A mean nearest-neighbour distance of 2.04 Å, within 0.03 Å, is the target. The 12 candidates are crystals of space group Cmmm, and each is calculated individually with MACE-MPA-0 in MACE. The table below gives the known mean atomic mass for every candidate.

```
candidate  mean atomic mass (u)
Cr4AlGaB4                 34.79
TaGa                     125.34
FeNi2                     57.74
ScNiPt4                  147.33
LuTaO4                    69.99
Fe9NiSn2                  66.56
BeAl2Ni3                  39.84
Zr3HfC4                   62.53
TaSeO                     91.97
VSnO4                     38.94
FeNi2Pt                   92.08
Ti3VO8                    26.88
```

Within crystals of space group Cmmm, earlier results show a trend. Those whose mean atomic mass is higher mostly have a mean nearest-neighbour distance that is larger. This trend guides which candidate is taken next. Fe9NiSn2 is calculated first. The result is 2.57 Å. Since the result is too high, Ti3VO8 is chosen next for its lower mean atomic mass of 26.88 u. It yields 1.96 Å. Line through the last two results: mean atomic mass ≈ 32.08 u. Nearest candidate left is Cr4AlGaB4 at 34.79 u. It gives 2.03 Å. With this result, the target of 2.04 Å is met within the tolerance. The crystal sought has thus been found.